The target is a density of states near the Fermi level of 0.133 states/eV per atom, within 0.020 states/eV per atom, among 13 crystals of two elements. Each candidate is calculated in turn with LDA+SOC, using GPAW. The geometries used here come from an earlier relaxation with PBEsol.

The mean atomic mass of each candidate is already known:

```
candidate    structure  mean atomic mass (u)
HfMo2      cubic Laves                123.46
PtGe             P-6m2                133.86
Be3Al            P-6m2                 13.50
Be3In            P-6m2                 35.46
AuC6            P6/mmm                 38.43
MgBe3            P-6m2                 12.84
TiC          rock salt                 29.94
LaCu2           P6/mmm                 88.67
WSi2            I4/mmm                 80.00
PdSi              Pmmn                 67.25
TaB2            P6/mmm                 67.52
HfTa2      cubic Laves                180.13
Be3Ga            P-6m2                 24.19
```

Among crystals of two elements, a higher mean atomic mass has mostly gone with a higher density of states near the Fermi level in earlier results, and the search uses this to choose.

HfMo2 comes first. Its density of states near the Fermi level is 0.539 states/eV per atom. Since the result exceeds the target, TaB2 follows, its mean atomic mass being lower at 67.52 u. The result is 0.320 states/eV per atom. Joining the two latest results by a straight line points to a mean atomic mass of roughly 19.75 u. Be3Ga, with 24.19 u, is nearest among those left and yields 0.201 states/eV per atom. Too high a value calls for a lower mean atomic mass. The candidate Be3Al, with 13.50 u, is calculated next and gives 0.302 states/eV per atom. Contrary to the rule of thumb, Be3Al lands further from the target. Other factors besides mean atomic mass play a part. With the result too high, MgBe3 is chosen for its lower mean atomic mass of 12.84 u. It returns 0.138 states/eV per atom. With this result, the crystal sought has been found, and the search stops after five runs.